**Target band gap for SnTe (rock salt): scan of uniaxial strain along z**

Sought: the uniaxial strain along z at which SnTe (rock salt) has a band gap of 0.20 eV, within 0.01 eV. Calculations with PBEsol in the unnamed plane-wave code. Runs are possible only at -2.5, 0, +1, +1.5 and +2 %.

At 0 % the value is 0.16 eV. The result is too low, but a single run does not give the direction. At -2.5 %: 0.23 eV. The available settings cannot reach 0.20 eV within tolerance. It falls between the results for the neighbours -2.5 % and 0 %, of which -2.5 % is nearer at 0.23 eV. Linear interpolation suggests a setting of about -1.43 %.